## Finding the share of Mo replaced by Ag that gives MoP2 (Cmc2_1) a chosen distance to the site's neighbours

Which share of Mo replaced by Ag gives MoP2 (Cmc2_1) a distance to the site's neighbours of 2.601 Å within 0.005 Å? Runs with HSE06 in the unnamed code answer this. The available settings are limited to 0, 8.33, 12.5 and 25 %.

The first run, at 8.33 %, gives 2.589 Å.

The result is too low, but a single run does not give the direction. At 12.5 %: 2.602 Å. With 2.602 Å at 12.5 %, the target of 2.601 Å is met after two runs.